# A target work function among films with (010) faces

Using SIESTA at the LDA level, we looked for a crystal among 13 films with (010) faces whose work function is 4.44 eV, within 0.04 eV, one calculation at a time.

Previous calculations provide the mean nearest-neighbour distance for every candidate, listed below.

| candidate | crystal structure | film | mean nearest-neighbour distance (Å) |
|---|---|---|---|
| V2Cr3Mo5(010) | – | 11 Å, V at the surface | 2.540 |
| TaWMo2(010) | – | 9 Å, W at the surface | 2.660 |
| Li2RuSb2(010) | Cmcm | 21.0 Å | 2.713 |
| TiNiGe2(010) | Pmn2_1 | 11.5 Å | 2.445 |
| InSe(010) | Pnnm | 11.1 Å | 2.736 |
| Au2GeSn3(010) | – | 8 Å, Au at the surface | 2.705 |
| Fe2Co3W(010) | – | 12 Å, W at the surface | 2.394 |
| FeCo(010) | – | 12 Å, Fe at the surface | 2.369 |
| GeSn(010) | – | 8 Å, Ge at the surface | 2.701 |
| Ta2Cr3Mo5(010) | – | 11 Å, Ta at the surface | 2.568 |
| VNi2(010) | Immm | 8.8 Å | 2.433 |
| ZrNiSi2(010) | Pmn2_1 | 5.7 Å | 2.399 |
| NiPtSi2(010) | Pmc2_1 | 5.9 Å | 2.293 |

Earlier results for films with (010) faces suggest that the work function is mostly smaller where the mean nearest-neighbour distance is larger, and the search uses this as a guide.

For V2Cr3Mo5(010), the first candidate, the work function is 4.51 eV.

Too high. A larger mean nearest-neighbour distance should help, so Ta2Cr3Mo5(010) (2.568 Å) comes next, giving 4.79 eV.

For Ta2Cr3Mo5(010) the value went the wrong way despite the rule of thumb, which shows that the mean nearest-neighbour distance does not decide everything. We carried on. We are above the target. We therefore move to a larger mean nearest-neighbour distance. The candidate GeSn(010) has 2.701 Å and gives 4.35 eV.

From the last two runs, a linear estimate points to a mean nearest-neighbour distance of about 2.674 Å. TaWMo2(010), with 2.660 Å, is closest among the rest and yields 4.47 eV.

That identifies the crystal sought, and no further candidates are needed.